The goal is the biaxial strain in the (0001) plane that brings the volume per atom of NbMoSe2S2 (P-6m2) to 18.910 Å³, with a tolerance of 0.090 Å³. The runs use rev-vdW-DF2 in VASP. Our setup supports runs at -3, -1.5, 0, +1.5 and +3 % only.

A first run at 0 % returns 19.797 Å³. The value so far is too high. Since stretching a crystal usually gives it more volume, the search moves to -3 %, which gives 18.874 Å³. With the result inside the tolerance around the target of 18.910 Å³, the search finishes after two runs. An interpolation between the runs places a value of exactly 18.910 Å³ near -2.88 %.